We wanted to find the biaxial strain in the (001) plane at which the volume per atom of TiNiSi (Pnma) came to 13.09 Å³, within 0.04 Å³, and answered this with AM05 calculations in SIESTA 5.4.2. Calculations were limited to the settings -1.5, 0, +1.5 and +3 %.

At 0 %, the first calculation gave 12.82 Å³. At this stage the value was too low. It is known that stretching a crystal usually gives it more volume. The search therefore continued with +3 %, and the result was 13.34 Å³. From the last two runs, a linear estimate put the target at about +1.6 %. The nearest setting we could use was +1.5 %. It gave 13.08 Å³. The value was within the tolerance of the target, which ended the search.

The runs, in the order in which they were made, were as follows.

```
strain (%),volume per atom (Å³)
0,12.82
3,13.34
1.5,13.08
```